**Which of the crystals that contain titanium has the wanted volume per atom**

Among 9 crystals that contain titanium, one is wanted with a volume per atom of 11.334 Å³, give or take 0.200 Å³. The volume per atom comes from r2SCAN calculations in VASP, run for one candidate at a time. Each candidate's mean atomic mass is already available, as listed here.

```json
[
  {"candidate": "BaSrZrTiO6", "structure": "F-43m", "mean atomic mass (u)": 46.00},
  {"candidate": "YTi2AgO6", "structure": "Pmn2_1", "mean atomic mass (u)": 38.85},
  {"candidate": "Lu2MgTiO6", "structure": "P4/mmm", "mean atomic mass (u)": 51.81},
  {"candidate": "TiAlAgTe4", "structure": "I-4", "mean atomic mass (u)": 99.02},
  {"candidate": "Hf2TiMoC4", "structure": "C2/m", "mean atomic mass (u)": 68.61},
  {"candidate": "Ba2HfTiO6", "structure": "P4mm", "mean atomic mass (u)": 59.70},
  {"candidate": "TiMoGe4", "structure": "P2/c", "mean atomic mass (u)": 72.39},
  {"candidate": "HfTi2Pb3O9", "structure": "P4/mmm", "mean atomic mass (u)": 69.32},
  {"candidate": "MgTiO3", "structure": "Cm", "mean atomic mass (u)": 24.03}
]
```

As a guide, earlier results show that crystals that contain titanium with a higher mean atomic mass mostly have a larger volume per atom.

1. Starting with BaSrZrTiO6, the calculation gives 13.431 Å³.
2. That is above the target. Next comes YTi2AgO6, with a lower mean atomic mass of 38.85 u, and it gives 11.248 Å³.

This is the crystal that was being looked for, so the search ends here.